Which strain along [11-20] under uniaxial stress brings the minimum optical phonon frequency of MgCd2AsP (P3m1) to 19.69 cm⁻¹ within 2.00 cm⁻¹? MACE-MPA-0 runs in MACE decide it. Runs are possible only at 0, +1.2, +2.4 and +3.6 %.

Run 1, at +1.2 %, gives 63.67 cm⁻¹. Too high. A second run at 0 % shows which way to go. It gives 67.11 cm⁻¹.

The last step moved away from the target, so +2.4 %, on the other side, is tried. It gives 53.82 cm⁻¹. The step went the right way but not far enough. +3.6 % gives 19.95 cm⁻¹. That meets the target of 19.69 cm⁻¹ within tolerance after four runs. Search complete.